The task is to find the biaxial strain in the (0001) plane at which VN (NiAs type) has a Fermi velocity of 2.858 ×10⁵ m/s, within 0.005 ×10⁵ m/s. Calculations with RPBE, run in Quantum ESPRESSO 7.5, provide the answer. The atomic positions and cell shapes were taken from PBEsol relaxations done beforehand. The available runs cover -1, -0.5, 0, +0.5 and +1 % and nothing in between.

The first run, at -1 %, gives 2.762 ×10⁵ m/s. With the first run at an extreme setting already falling short, the search can move in one direction only. It continues with 0 % and obtains 2.811 ×10⁵ m/s.

The last two results, joined by a straight line, suggest about +0.96 %. At +1 %, the nearest setting on offer, the value is 2.856 ×10⁵ m/s. The value meets the target of 2.858 ×10⁵ m/s within the tolerance. The search is complete after three runs.